At what biaxial strain in the (001) plane does the volume per atom of Mg2Sn2PbS5 (I4/mmm) reach 22.72 Å³, within 0.06 Å³? Calculations with PET-OMat-S in UPET were used to find out. Calculations are available only at the following settings: -1, 0, +1 and +2 %.

The first run, at 0 %, gives 23.05 Å³. The value so far is too high. Since stretching a crystal usually gives it more volume, the next setting to try is -1 %, which gives 22.68 Å³.

This is within the tolerance of the target, so the search stops here after two runs. Interpolation between the runs gives about -0.89 % as the setting for exactly 22.72 Å³.